We wanted to find the strain along [0001] under uniaxial stress at which the mean nearest-neighbour distance of ZnCdO2 (R3m) came to 2.060 Å, within 0.001 Å, and answered this with PET-OMat-S calculations in UPET. The available settings were 0, +1, +2 and +3 %, and no calculations were made between or beyond them.

The first run, at 0 %, gave 2.049 Å. The result so far was too low. Since stretching a crystal usually moves its atoms apart, the next run used +2 %, which gave 2.056 Å.

Treating the last two results as lying on a straight line gave an estimate of about +3.1 %, so the next run was made at +3 %, yielding 2.060 Å. The result was close enough to 2.060 Å, within the tolerance, and the search stopped here.